**Finding the biaxial strain in its plane that gives BiCl3 (single layer) the wanted ionisation energy**

The task is to find out at which biaxial strain in its plane the ionisation energy of BiCl3 (single layer) equals 7.624 eV, within 0.008 eV, using calculations with PBEsol in GPAW 26.7.0. For this question, the runs are limited to -2.4, -1.2, 0, +1.2 and +2.4 %. Other settings cannot be computed here.

The calculation at 0 % comes first and gives 7.676 eV. Too high. To see which way the value moves, we need a second run, this time at −2.4 %. It gives 7.601 eV.

Following a straight line through the last two runs, the target should be at about −1.7 %. So we try −1.2 %, the nearest available setting, and get 7.643 eV. The settings −2.4 % and −1.2 % are neighbours, and the target of 7.624 eV lies between their results, but neither result is within the tolerance. The closest is −1.2 %, with 7.643 eV. A straight line between the two results reaches the target at about −1.7 %.